**Search over pressure for a target lattice parameter a of NiSe (NiAs type)**

Which pressure gives NiSe (NiAs type) a lattice parameter a of 3.65 Å within 0.01 Å? Calculations with SCAN in GPAW 26.7.0 answer this. No settings other than 0, 2.5, 5 and 7.5 GPa can be run.

We start at 7.5 GPa and obtain 3.59 Å. The value so far is too low. Since pressure usually shortens the lattice parameters, the next run uses 5 GPa, which gives 3.61 Å. A linear estimate from the last two points gives about 0.0 GPa. The closest setting available, 0 GPa, gives 3.65 Å. The value of 3.65 Å at 0 GPa is within tolerance, so the search stops after three runs.